# Finding a target effective hole mass among crystals of space group R3m

I looked among 9 crystals of space group R3m for an effective hole mass of 0.69 mₑ, within 0.04 mₑ. The effective hole mass was calculated for one candidate after another, with mBJ in VASP 6.6.1. The structures used here were relaxed beforehand with PBEsol. For each candidate, the minimum direct gap is already known from earlier calculations. I collect these values in the following table.

| candidate | minimum direct gap (eV) |
|---|---|
| LuScO3 | 5.0 |
| Hf2NiPtSn2 | 1.2 |
| MgZn4SeS4 | 3.2 |
| AlGaIn2P4 | 1.8 |
| MgTiO3 | 4.5 |
| CdPb3Se3S | 1.1 |
| Cd5Se2S3 | 2.1 |
| Ga3AlAs4 | 1.7 |
| Li4CuAuSb2 | 0.4 |

For crystals of space group R3m, earlier results indicate that a larger minimum direct gap mostly goes with a larger effective hole mass, and I chose the candidates with this in mind.

The first candidate is CdPb3Se3S, and its effective hole mass comes out as 0.29 mₑ. That is too low, so I turned next to a crystal with a larger minimum direct gap: Cd5Se2S3, whose minimum direct gap is 2.1 eV. It gives 0.50 mₑ. A straight line through the last two results puts the target at a minimum direct gap of about 3.0 eV. Of the remaining candidates, MgZn4SeS4 comes nearest, at 3.2 eV. It gives 0.58 mₑ. A straight line through the last two results puts the target at a minimum direct gap of about 4.7 eV. Of the remaining candidates, MgTiO3 comes closest (4.5 eV), and it gives 1.68 mₑ. I made four runs in total and did not find the crystal I was looking for. By the rule behind the search and the values obtained, its minimum direct gap should lie between 3.2 eV and 4.5 eV. None of the candidates left untried falls in that window. The nearest value came from MgZn4SeS4, with 0.58 mₑ.